CdSe (wurtzite): vary pressure until the lattice parameter a is 4.15 Å (tolerance 0.01 Å). Calculated with bond-order using LAMMPS. Runs are available only at 0, 2, 4 and 6 GPa.

At 0 GPa: 4.27 Å.

4 GPa was chosen next because pressure usually shortens the lattice parameters and the value so far is too high. It gives 4.19 Å.

Estimate by straight line: 6.0 GPa. Next run at 6 GPa: 4.16 Å.

The result is close enough to 4.15 Å. Search ends.